Searching crystals that contain arsenic for a wanted minimum direct gap

In this exercise, the minimum direct gap of 11 crystals that contain arsenic is calculated one at a time with PBE+D3 in CP2K 2026.2 until one comes within 0.03 eV of 0.50 eV. Before these calculations, the structures had been relaxed with another method, PBE.

Each candidate's mean atomic mass is given below. It does not need to be calculated:

```
candidate    structure  mean atomic mass (u)
Al2Ga2InAs5         Cm                  68.3
AlGa3As2P2        Pmm2                  56.0
BaZnAsF         P4/nmm                  74.2
Ga2AsP            C2/m                  61.3
Al4AsP3            R3m                  34.5
CaZn2As2         P-3m1                  64.1
CaCd2As2         P-3m1                  82.9
ZnAs              Pbca                  70.2
Al4SbAsP2           Cm                  45.8
LiGaAsI            R3m                  69.6
Ga3BAs4          P-43m                  65.0
```

For crystals that contain arsenic, the mean atomic mass and the minimum direct gap mostly move in opposite directions in earlier results, with a higher mean atomic mass going with a smaller minimum direct gap. The choice below follows this. As a first candidate, BaZnAsF gives 0.26 eV. Since the result is too low, we pick a crystal with a lower mean atomic mass, namely Al2Ga2InAs5 (68.3 u), and get 0.50 eV. The search among the candidates therefore ends with this crystal, whose result lies within the tolerance.